This entry searches 12 crystals that contain germanium for a maximum zone-centre phonon frequency without LO shift of 164.5 cm⁻¹, within 20.0 cm⁻¹. Each candidate is calculated in turn with PET-MAD-S 1.6 in UPET 0.3.1. The mean atomic mass is available for all candidates before the search. The list follows.

| candidate | structure | mean atomic mass (u) |
|---|---|---|
| InCu4Ge | P-6m2 | 73.6 |
| Sr4CdHgGe2 | R-3m | 101.1 |
| Si4GeC | Cm | 32.8 |
| GeSn4Te5 | R-3m | 118.5 |
| Ge3TeS2 | P-3m1 | 68.3 |
| GeSb2Te2Se2 | R3m | 104.2 |
| Ge3C | P-4m2 | 57.5 |
| ZrHfGe2O8 | I-4 | 45.2 |
| Ti4Si3Ge | P2/m | 43.5 |
| Ge3SnTe4 | C2/m | 105.9 |
| Si5Ge | P3m1 | 35.5 |
| GeSnS2 | R-3m | 63.9 |

Earlier data on crystals that contain germanium link the mean atomic mass to the maximum zone-centre phonon frequency without LO shift. A higher mean atomic mass there mostly means a lower maximum zone-centre phonon frequency without LO shift. This directs the search.

Starting with Si4GeC gives 724.2 cm⁻¹. Above the target. The search turns to GeSb2Te2Se2, whose mean atomic mass is 104.2 u, a higher value. Its result is 176.5 cm⁻¹. The crystal meets the target. No further candidates are needed.